This page records a search among 10 crystals that contain strontium for a longitudinal speed of sound of 3.39 km/s (tolerance 0.10 km/s). Each candidate was calculated individually with SevenNet-l3i5 as implemented in SevenNet 0.13.0. The table below lists the mean atomic mass of each candidate, which is already known.

| candidate | mean atomic mass (u) |
|---|---|
| Sr4Li4AlSn3 (P3m1) | 63.4 |
| SrCaH4 (Pmn2_1) | 22.0 |
| Sr4InAuN2 (Amm2) | 86.3 |
| Sr2PtSeO6 (C2/m) | 54.5 |
| SrZnPt (Ima2) | 116.0 |
| BaSrTa2O6 (P4/mmm) | 68.3 |
| SrCaSn2O6 (Fm-3m) | 46.1 |
| Ba2SrNb3O9 (P4/mmm) | 52.3 |
| BaSr2Hf3O9 (P-3m1) | 66.1 |
| SrTi2PbO6 (Fm-3m) | 48.7 |

In earlier results for crystals that contain strontium, crystals with a higher mean atomic mass have mostly shown a lower longitudinal speed of sound. This observation is used to choose among the candidates.

The search begins with BaSrTa2O6, which gives 5.77 km/s.

To lower the result, a candidate with a higher mean atomic mass is needed. SrZnPt, at 116.0 u, gives 3.14 km/s.

The next candidate is Sr4InAuN2, selected for its lower mean atomic mass of 86.3 u, since the previous value was too low. Its result is 3.41 km/s.

This crystal meets the target within the tolerance and is the one sought.